The question here is which strain along [0001] under uniaxial stress sets the volume per atom of Ge6SnC (P3m1) to 21.565 Å³, within 0.020 Å³, and we answer it with PBEsol calculations in GPAW 26.7.0. The available settings are 0, +1, +2 and +3 %, and no others.

At 0 %, the first run yields 21.113 Å³. So far the result is too low, and stretching a crystal usually gives it more volume. The search therefore continues with +1 % and obtains 21.262 Å³. The last two runs, joined by a straight line, point to about +3.0 %. At +3 %, the nearest available setting, the result is 21.557 Å³. This is close enough to the target of 21.565 Å³, which ends the search after three runs.